The aim was to find the thickness of a film with (0001) faces at which the work function of Cu (hcp) reached 4.957 eV, within 0.001 eV. Calculations with PBEsol in GPAW were used. Runs were possible only at 6.2, 8.2, 10.3 and 12.3 Å.

A first calculation at 8.2 Å returned 4.912 eV. One run below the target left the direction open, so the next was made at 12.3 Å. It gave 4.957 eV. This was within the tolerance, and the search for 4.957 eV ended after two runs.